# The band gap of crystals that contain sulfur and the search for a specified value

The task is to identify which of 10 crystals that contain sulfur has a band gap of 2.3 eV, within 0.1 eV. The band gap is calculated with HSE06 in the unnamed plane-wave code, one candidate at a time. The candidates and their volume per atom, as known from earlier calculations, are given in the table below.

```
candidate,structure,volume per atom (Å³)
MgS,rock salt,17.6
SiS2,R-3m,18.4
PbS,rock salt,26.6
Sn2TeS,P4/mmm,28.7
GeS2,P4_2/nmc,23.1
LaS,rock salt,25.1
ZnS,zinc blende,20.0
Na2S,antifluorite,23.0
CdHgS2,P-4m2,25.7
SnS,zinc blende,34.0
```

Among crystals that contain sulfur, a larger volume per atom has in earlier results mostly gone with a smaller band gap, and the selection is guided accordingly.

1. The first calculation, for ZnS, gives 3.3 eV.
2. The value is above the target. A larger volume per atom is therefore sought, and GeS2 (23.1 Å³) is calculated next, giving 2.3 eV.

This crystal therefore meets the target of 2.3 eV, and the search concludes after two runs.